Picking a crystal by its effective hole mass among crystals that contain cadmium

The goal: among 11 crystals that contain cadmium, find an effective hole mass of 0.38 mₑ. Within 0.03 mₑ is fine. The effective hole mass comes from PW91, run in SIESTA, candidate by candidate.

The table below shows the minimum direct gap for each candidate. We have these from earlier calculations.

```
candidate          minimum direct gap (eV)
Mg2Zn2CdO5 (R3m)                      0.86
CdS (P6_3mc)                          1.17
Zn3CdO4 (Cm)                          0.45
MgZn3Cd2O6 (Cm)                       0.68
MgCd3Se2S2 (Cm)                       1.06
MgCd4Te2Se3 (R3m)                     0.36
Mg4CdS5 (R3m)                         2.35
Be4CdS5 (R3m)                         1.86
Cd4HgS5 (R3m)                         0.66
Cd4Te3Se (Cm)                         0.45
Mg3CdO4 (P3m1)                        1.20
```

In crystals that contain cadmium, earlier results link the two. A larger minimum direct gap mostly means a larger effective hole mass. We let that steer the choice.

Start with Cd4HgS5. It comes out at 0.25 mₑ.

That's below the target. We go for a larger minimum direct gap: Mg2Zn2CdO5, with 0.86 eV. Result: 1.03 mₑ.

Draw a straight line through the last two results. Target at a minimum direct gap of about 0.69 eV. So we take MgZn3Cd2O6, whose minimum direct gap is 0.68 eV. That gives 0.44 mₑ.

Here is where the search stands after three runs. Going by the results and the rule that guided us, the crystal we want should have a minimum direct gap between 0.66 eV and 0.68 eV. No candidate left to try sits in that window. The closest result was for MgZn3Cd2O6, with 0.44 mₑ.